### Protocol: the biaxial strain in the (010) plane needed for a target mean nearest-neighbour distance of MgZn2CdO4 (Pm)

At which biaxial strain in the (010) plane does the mean nearest-neighbour distance of MgZn2CdO4 (Pm) come to 2.0230 Å, within 0.0020 Å? I settle this with MACE-MPA-0 calculations in MACE 0.3.16. The protocol allows runs at -1, 0, +1 and +2 % and at no other settings.

I start at 0 %. The result is 2.0126 Å.
The result so far is too low. Since stretching a crystal usually moves its atoms apart, I move to +2 %, which gives 2.0273 Å.
Drawing a straight line through the last two runs puts the target at roughly +1.4 %. I take +1 %, the nearest available, and get 2.0195 Å.
The search ends without a match. Neighbouring settings +1 % and +2 % bracket the target of 2.0230 Å, yet both results stay outside the tolerance. I record +1 % as the closest, with 2.0195 Å, and note that linear interpolation puts the target at about +1.4 %.